The mean nearest-neighbour distance across crystals of space group R-3m and how to hit a target

Which of 15 crystals of space group R-3m has a mean nearest-neighbour distance of 2.740 Å, within 0.040 Å? We calculate the mean nearest-neighbour distance for one candidate at a time with TM in VASP 6.6.1.

The mean atomic mass is already known for each candidate and is listed below.

| candidate | mean atomic mass (u) |
|---|---|
| PtIr | 194 |
| NbAuN2 | 79 |
| LiInS2 | 46 |
| BP | 21 |
| NiPdO2 | 49 |
| MgTiN2 | 25 |
| Sc2AsTe | 73 |
| MgCN2 | 16 |
| CuPdO2 | 50 |
| CaReF6 | 43 |
| LiInO2 | 38 |
| Zr3C2 | 60 |
| AlAgO2 | 42 |
| CrB3 | 21 |
| InSb | 118 |

Earlier results for crystals of space group R-3m show that those with a higher mean atomic mass mostly have a larger mean nearest-neighbour distance, which helps guide the choice here.

The search opens with NiPdO2, and its mean nearest-neighbour distance is 1.949 Å. The value falls short, so we move to InSb, with a higher mean atomic mass of 118 u, and obtain 3.005 Å. Since the result is above the target, the next candidate should have a lower mean atomic mass. We pick Sc2AsTe (73 u), which gives 2.758 Å. That settles it: this is the crystal the search set out to find.